For C (diamond), the band gap depends on the thickness of a hydrogen-capped film with (110) faces. We look for the setting that gives 2.724 eV, within 0.020 eV, using HSE06@PBE in GPAW. These results rest on structures relaxed with r2SCAN, which is another method than the one used here. Runs can only be made at 3.8, 8.8, 13.8 and 18.9 Å.

A first calculation at 8.8 Å gives 2.841 eV.

We are above the target so far. To learn which way to go, we calculate at 18.9 Å as well, which gives 2.678 eV.

The target is now enclosed by the runs at 8.8 Å and 18.9 Å. We pick 13.8 Å in between and obtain 2.719 eV.

This is within the tolerance of the target, so the search ends after three runs.